What thickness of a film with (001) faces gives Na2S (Pnma) the surface energy we want?

The aim is to find the thickness of a film with (001) faces that gives Na2S (Pnma) a surface energy of 0.397 J/m², within 0.004 J/m². This is worked out with a series of calculations using PBEsol in VASP. The possible settings are 4.2, 8.3, 12.5 and 16.6 Å. Runs at other values are not an option.

At 4.2 Å, the first calculation comes out at 0.323 J/m². The opening run sat at one end of the range of settings, and its value was too low. With only one direction left to explore, we move to 8.3 Å, which produces 0.398 J/m². With this result inside the tolerance, the search is complete after two runs.